## Adjusting share of P replaced by As to bring MgP4 (P2_1/c) to a target volume per atom

For MgP4 (P2_1/c) I look for the share of P replaced by As that brings the volume per atom to 23.5 Å³, give or take 0.2 Å³, using r2SCAN in VASP. My calculations are restricted to 0, 12.5, 50, 75 and 100 %, so the answer has to come from those runs.

Run 1, at 0 %, gives 19.6 Å³. With the first run at an end of the range and its value too low, only settings on one side remain. I tried 50 % and got 21.6 Å³. Taking the last two points as a straight line puts the target at roughly 97 %, so I go to 100 %, the nearest setting. It gives 23.4 Å³. This is close enough to 23.5 Å³, and the search ends.